Calculations with PBEsol, run in GPAW with local orbitals, can tell us at which share of Se replaced by S the ionisation energy of HfSn3Se8 (single layer) comes to 6.70 eV, within a tolerance of 0.04 eV. The calculations can only be carried out at a fixed set of settings, namely 0, 25, 75 and 100 %.

A first calculation at 0 % yields 5.88 eV. The first run already used a setting at one end of the available range, and its result came out too low. That leaves only settings on one side to try, so the next run uses 75 %. It gives 6.31 eV. Continuing in the same direction, to 100 %, gives 6.71 eV, since the previous step had not gone far enough. The target of 6.70 eV has now been reached closely enough, and the search finishes after three runs.